Search among crystals of space group Imm2 for a target maximum atomic spin moment

Calculations with PBEsol in SIESTA 5.4.2 were run on 8 crystals of space group Imm2, one at a time, to find one whose maximum atomic spin moment reached 2.6 μB within 0.1 μB. Known from previous calculations, the volume per atom of the candidates was as follows.

| candidate | volume per atom (Å³) |
|---|---|
| TiRuGe2O8 | 10.13 |
| Mn2CdSe2S | 24.81 |
| NbVO4 | 17.59 |
| HfVP2 | 15.38 |
| NbCrO4 | 17.31 |
| MnZnCdS3 | 21.37 |
| ZnCdNiO3 | 12.81 |
| MgCo2O3 | 11.36 |

Earlier results for crystals of space group Imm2 showed that those with a larger volume per atom mostly had a larger maximum atomic spin moment. This guided the choice of candidates.

Run 1 was on ZnCdNiO3. The maximum atomic spin moment came to 1.5 μB. The last result was below the target. Next was NbCrO4, chosen for its larger volume per atom of 17.31 Å³, and it gave 2.6 μB. The value fell within the tolerance, so the search ended with this crystal.